Which strain along [001] under uniaxial stress gives SrCoNO2 (P4/mmm) a mean nearest-neighbour distance of 2.0208 Å, within 0.0010 Å? We answer this with PBEsol calculations in VASP. We treat the settings as a discrete list: -1, 0, +1 and +2 %. A run at any value outside this list is not possible.

A first calculation at 0 % gives 2.0126 Å.

The value so far is too low. Since stretching a crystal usually moves its atoms apart, we move to +2 %, which gives 2.0239 Å.

A straight line through the last two runs reaches the target at about +1.5 %. The nearest available setting is +1 %, which gives 2.0186 Å.

We find no setting within the tolerance. The results for +1 % and +2 % enclose the target, 2.0208 Å, and +1 % lies closest at 2.0186 Å. Drawing a straight line between the two, we estimate the target at about +1.4 %.

The table below lists every run described above, in the order in which we made them.

\begin{tabular}{lr}
\hline
strain (\%) & mean nearest-neighbour distance (Å) \\
\hline
0 & 2.0126 \\
2 & 2.0239 \\
1 & 2.0186 \\
\hline
\end{tabular}